### Finding the biaxial strain in the (0001) plane at which TiSnS4 (P-3m1) reaches a chosen strain normal to the plane

For TiSnS4 (P-3m1), the question is what biaxial strain in the (0001) plane gives a strain normal to the plane of -0.77 %, within 0.10 %. Runs at different settings were calculated in CP2K with LDA. Calculations can only be carried out at the following settings: -1.6, -0.8, +0.8 and +1.6 %.

A first run is made at +1.6 %, and it gives -1.39 %. Because a crystal that is stretched in a plane usually gets thinner across it, and the value at this point is too low, it makes sense to move to +0.8 %. This run gave -0.70 %. Since this lies within the tolerance, no further runs are needed. If the runs are interpolated, the setting for exactly -0.77 % comes out as about +0.881 %.